Which of 9 crystals that contain bromine has a longitudinal speed of sound of 3.964 km/s, within 0.070 km/s? The longitudinal speed of sound is calculated with PBEsol in VASP, one candidate at a time.

Mean nearest-neighbour distance for each candidate, from earlier calculations:

<table>
<tr><th>candidate</th><th>structure</th><th>mean nearest-neighbour distance (Å)</th></tr>
<tr><td>Rb4I3Br</td><td>Pm-3m</td><td>3.60</td></tr>
<tr><td>TiBr2</td><td>fluorite</td><td>2.82</td></tr>
<tr><td>K4BrF3</td><td>Pm-3m</td><td>2.90</td></tr>
<tr><td>KTlBr2</td><td>P-3m1</td><td>3.28</td></tr>
<tr><td>K3BrO</td><td>Pm-3m</td><td>2.80</td></tr>
<tr><td>CsLiBr2</td><td>P4/mmm</td><td>3.35</td></tr>
<tr><td>Na4BrF3</td><td>Pm-3m</td><td>2.57</td></tr>
<tr><td>Rb4BrF3</td><td>Pm-3m</td><td>3.05</td></tr>
<tr><td>CsPbIBrCl</td><td>Pmmm</td><td>3.15</td></tr>
</table>

For crystals that contain bromine, earlier results link a larger mean nearest-neighbour distance mostly to a lower longitudinal speed of sound. The next candidate is picked accordingly.

1. The first candidate is TiBr2, with a longitudinal speed of sound of 4.223 km/s.
2. Too high, hence K4BrF3, with mean nearest-neighbour distance 2.90 Å, which is larger. It gives 4.013 km/s.

This is the crystal sought. The search took two runs.